### Identifying which of the crystals that contain tellurium meets a set effective hole mass

Among 11 crystals that contain tellurium, a crystal with an effective hole mass of 0.25 mₑ, within 0.03 mₑ, was sought. Candidates were calculated one after another using r2SCAN in VASP.

For each candidate, minimum direct gap was available from earlier calculations and is shown here.

```
candidate,minimum direct gap (eV)
Mg6TeSe3S2 (P3m1),1.976
Cd4HgTe5 (I-4),0.802
Bi2TeO6 (Cmce),2.019
Cd5Te4Se (Imm2),0.998
Sc2TeO2 (I4/mmm),2.030
MgCd2Te3 (I-4m2),1.700
TlAgTe (Pnma),0.972
CsAu3Te2 (P-3m1),2.607
YInTeSe (Ima2),0.810
Cd2PbTe2Se (Imm2),1.423
Ge2Sb2Te3S2 (Cm),0.426
```

Earlier results for crystals that contain tellurium showed that those with a larger minimum direct gap mostly had a larger effective hole mass. This guided the choice of candidates.

The first candidate was Bi2TeO6, with an effective hole mass of 2.63 mₑ. Since the last result exceeded the target, Ge2Sb2Te3S2 was tried next, as its minimum direct gap of 0.426 eV was smaller. It gave 0.18 mₑ. Being too low, the value called for a crystal with a larger minimum direct gap. Cd4HgTe5, at 0.802 eV, was chosen and gave 0.16 mₑ. The result for Cd4HgTe5 moved away from the target, against the rule of thumb, so minimum direct gap was not all that counted. The search continued. Being too low, the value called for a crystal with a larger minimum direct gap. TlAgTe, at 0.972 eV, was chosen and gave 0.57 mₑ. A straight line through the last two results gave about 0.839 eV for the minimum direct gap at the target. The candidate left closest to this was YInTeSe, at 0.810 eV, and it gave 0.23 mₑ. Its result lay close enough to the target of 0.25 mₑ, so this was the crystal that was looked for.